A series of PBE calculations with VASP was used to identify the biaxial strain in the (001) plane at which the density of states near the Fermi level of MnCo3 (P4/mmm) comes to 0.993 states/eV per atom, within 0.005 states/eV per atom. Calculations are available only at the following settings: -2, -1, 0, +1 and +2 %.

The search started at -2 % with a result of 0.973 states/eV per atom. The first run used the extreme setting and returned a value that was too low. This left settings on a single side of it, of which -1 % was tried next. The result was 0.991 states/eV per atom. With 0.991 states/eV per atom at -1 %, the target of 0.993 states/eV per atom is reached after two runs.